**Selection of a crystal with a required change in volume per atom from calcium-doped crystals**

The aim is to identify, among 13 calcium-doped crystals, one whose change in volume per atom equals -1.2 % within 0.1 %. Each candidate is calculated separately in VASP using PBEsol.

Earlier calculations provide the distance to the site's neighbours for every candidate, as given in the following table.

```
candidate   crystal structure                      defect  mean distance to neighbours (Å)
TaFePb2O6               Fm-3m  Ca-doped, cell of 40 atoms                           2.1236
Sr                        fcc  Ca-doped, cell of 27 atoms                           4.1383
YH3O3                    P6_3  Ca-doped, cell of 28 atoms                           2.4964
LaAgPb5                P4/mmm  Ca-doped, cell of 28 atoms                           3.4398
K2ZrO3                   Pnma  Ca-doped, cell of 24 atoms                           2.5391
SrC2S2N2                 C2/c  Ca-doped, cell of 28 atoms                           2.4941
BaSnO3       cubic perovskite  Ca-doped, cell of 40 atoms                           2.8789
ScInN2                 P4/mmm  Ca-doped, cell of 32 atoms                           2.4023
NaLaTi2O6               I-42m  Ca-doped, cell of 40 atoms                           2.6851
LuAl2             cubic Laves  Ca-doped, cell of 24 atoms                           3.2621
Sc2InN3                I4/mmm  Ca-doped, cell of 30 atoms                           2.3807
Ba3SrNb2O9              P-3m1  Ca-doped, cell of 30 atoms                           2.8818
Sr2TiReO6               Fm-3m  Ca-doped, cell of 40 atoms                           2.7522
```

Among calcium-doped crystals, earlier results indicate that a larger distance to the site's neighbours mostly goes with a smaller change in volume per atom. The choice of candidates follows this trend.

Calculated first, Ca-doped ScInN2 gives a change in volume per atom of 1.3 %.

That is too high, so the next candidate has a larger distance to the site's neighbours: Ca-doped LuAl2, at 3.2621 Å. It gives 1.1 %.

Too high, so Ca-doped Sr is tried next, with a larger distance to the site's neighbours of 4.1383 Å. Its result is -1.2 %.

This crystal therefore meets the target of -1.2 % within the tolerance and is the one sought.